**Searching among crystals that contain niobium for a target density**

Which of 10 crystals that contain niobium has a density of 6.775 g/cm³, within 0.090 g/cm³? To find out, the density was calculated for one candidate after another with PBE+D3(BJ) in VASP 6.6.1.

Below is a table of the candidates with their mean atomic mass, which is already known.

\begin{tabular}{lr}
\hline
candidate & mean atomic mass (u) \\
\hline
Nb2Se3S (P-3m1) & 75.8 \\
Nb2PbSb2O9 (I4/mmm) & 55.8 \\
NbWO4 (Cm) & 56.8 \\
HfNbPtSe6 (P3m1) & 104.5 \\
NbBiTe4 (P-6m2) & 135.4 \\
HfNbSn2Te8 (Cm) & 127.5 \\
NbPC2 (P6\_3mc) & 37.0 \\
ZrHfNbSe6 (P3m1) & 92.9 \\
NbTe2 (CdI2 type) & 116.0 \\
NbAlAs2I2 (P2/m) & 87.3 \\
\hline
\end{tabular}

Previous results indicate that, for crystals that contain niobium, those with a higher mean atomic mass tend to have a higher density as well. I used this to select the candidates. The search started with Nb2Se3S, giving a density of 6.121 g/cm³. The result falls short of the target, so ZrHfNbSe6 was chosen for its higher mean atomic mass (92.9 u). It gives 6.721 g/cm³. This is within the tolerance, so this crystal is the one that was being looked for.